# Adjusting the thickness of a film with (11-20) faces until ZnO (wurtzite) has the required minimum direct gap

The question is which thickness of a film with (11-20) faces gives ZnO (wurtzite) a minimum direct gap of 1.89 eV, to within 0.02 eV. I answered it with PBE calculations in SIESTA. Runs are only available at 4.9, 6.6, 8.2 and 9.9 Å.

Starting at 9.9 Å: 1.50 eV.

The value from the first run, at the edge of the available settings, is too low. That leaves one direction only, and 8.2 Å gives 1.59 eV.

Right direction, but not far enough, so next is 6.6 Å: 1.73 eV.

Not far enough yet. Going further, to 4.9 Å, gives 1.90 eV.

This is within the tolerance, and the search is done.